# The lattice parameter c of CeIr5 (P6/mmm) as a function of pressure

The task is to find the pressure that brings the lattice parameter c of CeIr5 (P6/mmm) to 4.278 Å within 0.004 Å. To this end, calculations were performed with PBEsol in the unnamed plane-wave code. It should be noted that results can be obtained only at 0, 5, 10, 15 and 20 GPa.

The initial run was made at 0 GPa and produced 4.316 Å.

Because pressure usually shortens the lattice parameters, a value that is too high indicates which side of the range to pursue. The run at 5 GPa was chosen on that basis and yields 4.296 Å.

A straight line through the last two runs reaches the target at about 9.5 GPa. The nearest available setting is 10 GPa, which gave 4.277 Å.

The result is within the tolerance, so no further runs are required.